Calculations with r2SCAN, performed in GPAW, are used to locate the strain along [110] under uniaxial stress at which SrC2 (I4/mmm) has a density of 3.274 g/cm³, within 0.005 g/cm³. Calculations are available only at the following settings: -2, -1, 0, +1 and +2 %.

A first calculation at -2 % yields 3.296 g/cm³. It is well established that stretching a crystal usually lowers its density. As the current result was too high, the setting 0 % was the sensible next choice, and it returned 3.247 g/cm³. A linear estimate from the two most recent results points to roughly -1.1 %. The closest setting that can be used is -1 %, and it yields 3.272 g/cm³. That is close enough to the target of 3.274 g/cm³, so the search stops after three runs.

The table below lists every run described above, in the order in which the runs were carried out.

```
strain (%)  density (g/cm³)
-2                    3.296
0                     3.247
-1                    3.272
```